A lattice parameter a of 5.9393 Å, within 0.0400 Å, was sought for PdTe2 (Pa-3) by varying the share of Te replaced by S. All runs were performed with PET-OMat-S in UPET 0.3.1. The settings available for the runs are limited to 0, 12.5, 62.5, 87.5 and 100 %.

Initially, a value of 6.2387 Å was obtained at 62.5 %. As the value was too high and the direction of change was not yet known, a second run was made at 12.5 %. It gave 6.6242 Å. The direction proved wrong, and a run on the opposite side at 87.5 % gave 6.0689 Å. The last step went in the right direction but not far enough, so the next run was made further on, at 100 %. It gave 5.9502 Å. This result is within the tolerance, so the search was concluded.

The table below gives every run in the sequence in which it was carried out.

\begin{tabular}{lr}
\hline
share replaced (\%) & a (Å) \\
\hline
62.5 & 6.2387 \\
12.5 & 6.6242 \\
87.5 & 6.0689 \\
100 & 5.9502 \\
\hline
\end{tabular}